For KFeTe2 (C2/c), we search for the biaxial strain in the (010) plane that gives a band gap of 1.372 eV within 0.004 eV, calculating each setting with HSE06 in the unnamed code. The crystal structures had been relaxed with PBE before these calculations. Keep in mind that calculations are available only at -1.5, 0, +1.5 and +3 %, so the answer has to be one of these settings.

We start at 0 % and obtain 1.247 eV. Since the result lies below the target and a single run shows no trend, we add a run at +3 %. It gives 1.380 eV.

With the target bracketed by 0 % and +3 %, we choose +1.5 % between them and get 1.371 eV. This meets the target of 1.372 eV within the tolerance, so no further runs are needed. Interpolated between the runs we made, the setting for exactly 1.372 eV is about +1.67 %.